At what thickness of a film with (001) faces does the surface energy of SiO2 (rutile) equal 2.93 J/m² to within 0.01 J/m²? This is determined by PBEsol calculations in VASP 6.6.1. Runs can be performed at 4, 6.7, 9.4 and 12.1 Å, and at no other setting.

Run 1: at 4 Å, result 3.20 J/m². An extreme setting was used first and gave a value above the target. The search is thus confined to the settings on the opposite side, of which 9.4 Å is taken next. It yields 2.93 J/m². The deviation from 2.93 J/m² is within the tolerance. The search is complete after two runs.